# Strain along [0001] under uniaxial stress and the transverse strain of CuAuSn2 (P3m1)

Calculations with PET-OMat-S in UPET show at which strain along [0001] under uniaxial stress the transverse strain of CuAuSn2 (P3m1) comes to 0.6 %, within 0.1 %. The calculations can be done at -2, -1, +1 and +2 % only.

First, a run at +1 %. It gives -0.4 %. The current result is too low. Because a crystal that is stretched in one direction usually shrinks across it, the search turned to -1 %, which gave 0.3 %. By a linear estimate from the last two runs, the target lies near -1.9 %. The closest setting is -2 %. Its result is 0.6 %. The value falls within the tolerance. The search took three runs in all.

All runs described above are listed here in order.

```
strain (%)  transverse strain (%)
1                            -0.4
-1                            0.3
-2                            0.6
```